# Selecting from crystals of two elements by density of states near the Fermi level

Among 13 crystals of two elements, we look for one whose density of states near the Fermi level equals 0.449 states/eV per atom to within 0.020 states/eV per atom. The density of states near the Fermi level is calculated with PBE+D3 in VASP 6.6.1, one candidate after another.

Earlier calculations provide the volume per atom for each of the candidates, and we collect these values in the table that follows.

```
candidate	structure	volume per atom (Å³)
NaAs	P4/mmm	19.481
LaMg	CsCl type	29.714
AgBi	P4/mmm	23.941
Cu3P	P6_3/mmc	12.250
NaPb	P4/mmm	27.588
SbO2	I4_1/amd	15.661
Li3Pb	Fm-3m	17.736
LaTe	rock salt	33.259
ZnAu	CsCl type	15.860
CdCu	P4mm	15.794
InAu	rock salt	22.550
InAu	CsCl type	20.719
Au2Bi	P6_3/mmc	21.808
```

Among crystals of two elements, a larger volume per atom has mostly gone together with a higher density of states near the Fermi level in earlier results. We use this trend to decide which candidate to try next. The search opens with Cu3P, whose calculated density of states near the Fermi level is 0.075 states/eV per atom. Since the value is too low, the search turns to a larger volume per atom, choosing Au2Bi (21.808 Å³). It gives 0.372 states/eV per atom. A linear estimate from the last two results places the target near a volume per atom of 24.286 Å³. Among those left, AgBi comes closest with 23.941 Å³, and the calculation gives 0.391 states/eV per atom. The straight line through the two most recent results reaches the target at a volume per atom of about 30.452 Å³. Choosing the nearest remaining crystal, LaMg with 29.714 Å³, we find 1.014 states/eV per atom. Since the result is too high, NaPb comes next. Its volume per atom of 27.588 Å³ is smaller. The calculation gives 0.460 states/eV per atom. Since this is within the tolerance of the target, this crystal is the one we were looking for.